I sought the biaxial strain in the (001) plane at which the mean nearest-neighbour distance of SrNbO3 (cubic perovskite) comes to 2.2013 Å with a tolerance of 0.0008 Å, running PBE calculations in VASP at several settings. The available data are limited to the settings -1, -0.5, 0, +0.5 and +1 %.

The run at 0 %, with which I began, gives 2.1991 Å.
The search has so far produced a value that is too low. As stretching a crystal usually moves its atoms apart, the setting to try next is +0.5 %. Its result is 2.2012 Å.
This lies within the tolerance of the target, so I end the search here, after two runs.